Calculations with PBE in Quantum ESPRESSO 7.5 were used to find the thickness of a film with (001) faces that brings the mean nearest-neighbour distance of Al2Ni (Immm) to 2.6127 Å within 0.0030 Å. Within this data set, the setting takes the values 4, 8, 12 and 16 Å only.

A first run was made at 12 Å. It gives 2.5629 Å. The result lies below the target. A second run at 16 Å, needed to establish the direction, gives 2.5583 Å. The direction of the last step was wrong. Reversing it, the run at 8 Å gives 2.5709 Å. The target has not yet been reached in this direction. A run further on, at 4 Å, gives 2.6135 Å. With this result inside the tolerance, the search is complete. It required four runs.